Finding the share of Ti replaced by V that gives TiCr2 (cubic Laves) the wanted lattice parameter a

At which share of Ti replaced by V does the lattice parameter a of TiCr2 (cubic Laves) reach 6.81 Å, within 0.01 Å? I ran r2SCAN calculations in VASP to find out. The settings we could run are 0, 37.5, 62.5, 75 and 100 %. Nothing in between was computed.

Starting point 62.5 %, result 6.71 Å. That's too low, and one run doesn't show which way to go, so the next is at 100 %. It gives 6.65 Å.

Wrong direction. Going to the other side, at 37.5 %, gives 6.75 Å. Drawing a straight line through the last two results puts the target near 0 %. I ran the nearest setting, 0 %, and got 6.81 Å. Good enough. The search ends here, after four runs in total.